Calculations with PBE in Quantum ESPRESSO determine at which pressure the volume per atom of SiO2 (P6_222) reaches 13.551 Å³, to within 0.050 Å³. No setting other than 0, 2.5, 5 and 10 GPa can be run.

At 0 GPa, the first run yields 14.024 Å³. The current value is too high, and pressure lowers the volume per atom. This points to 5 GPa as the next setting. It gives 13.530 Å³. The result lies close enough to 13.551 Å³, within the tolerance, and the search is complete.